Searching crystals that contain mercury for a target formation energy

Which of these 14 crystals that contain mercury comes to a formation energy of −0.231 eV/atom, within 0.050 eV/atom? Each is calculated in turn with PBE using the unnamed plane-wave code. The candidates and their known mean atomic masses are as follows.

| candidate | structure | mean atomic mass (u) |
|---|---|---|
| Hg2PBr | R-3m | 128 |
| Hg4GeSnSe8 | C2 | 116 |
| Zn4Cd3HgSe8 | R3m | 89 |
| Ca2CdHgS4 | P3m1 | 65 |
| HgCdSe2 | R3m | 118 |
| HgPbTeSe | P3m1 | 154 |
| NaSrInHg | P4/mmm | 107 |
| Mg5HgSe2S4 | Cm | 51 |
| GaHg2PtPb2 | R-3m | 180 |
| HgRuBiP | R3m | 135 |
| Zn3CdHgSe5 | Imm2 | 90 |
| Zn6HgO7 | C2/m | 50 |
| MgHg5S6 | Cm | 102 |
| MgHgS2 | P4/mmm | 72 |

The choice of candidate follows a pattern seen earlier for crystals that contain mercury. Where the mean atomic mass is higher, the formation energy is mostly higher as well. We begin with Mg5HgSe2S4. Its formation energy comes out as −1.172 eV/atom. Since the value falls short of the target, HgRuBiP follows, with a higher mean atomic mass of 135 u. It yields 0.083 eV/atom. The last two results, joined by a straight line, reach the target at a mean atomic mass of about 114 u. Next comes Hg4GeSnSe8, the closest left at 116 u, which gives −0.253 eV/atom. That settles the search: this crystal is the one wanted.